Locating the biaxial strain in the (10-10) plane at which MgCo6Ge6 (P6/mmm) reaches a set volume per atom

The task is to find the biaxial strain in the (10-10) plane that puts the volume per atom of MgCo6Ge6 (P6/mmm) at 13.089 Å³, with a tolerance of 0.020 Å³. We calculate with PBE, using the unnamed code. The available settings are -1, -0.5, 0, +0.5 and +1 %. There are no runs at any other setting.

First run, at +0.5 %: 13.283 Å³. We know that stretching a crystal usually gives it more volume. With the current value too high, that points to -0.5 %, and the run there gives 13.101 Å³. That is within the tolerance, so the search stops here.